This part of the work searches over biaxial strain in the (001) plane for LiMg14BiO16 (P4/mmm) until its density matches 3.991 g/cm³ to within 0.010 g/cm³, using PET-OMat-S calculations in UPET 0.3.1. Runs are only possible at -2, -1, 0, +1 and +2 %.

First up is the run at 0 %, which gives 4.104 g/cm³. Our current value is too high, and stretching a crystal usually lowers its density. That tells us which side to search, so the next setting was +1 %, giving 4.050 g/cm³. Drawing a straight line through the last two results puts the target near +2.1 %. We ran the closest available setting, +2 %, and got 3.997 g/cm³. That is within the tolerance, so the search ends here after three runs.